Search over biaxial strain in the (001) plane for a target density of Ti2WGe6 (C222)

The aim was to find the biaxial strain in the (001) plane at which the density of Ti2WGe6 (C222) reached 8.76 g/cm³, within 0.04 g/cm³. Each run was an r2SCAN calculation in GPAW 26.7.0. The calculations could be set up only at the following settings: -3, -1.5, 0, +1.5 and +3 %.

The first run, at 0 %, gave 8.56 g/cm³. At this point the result was too low. It is known that stretching a crystal usually lowers its density, so the search moved to −3 %. This gave 9.01 g/cm³. A straight line through the last two runs reached the target at about −1.3 %. The nearest available setting was −1.5 %, which gave 8.78 g/cm³. Since this lay within the tolerance, the search was complete.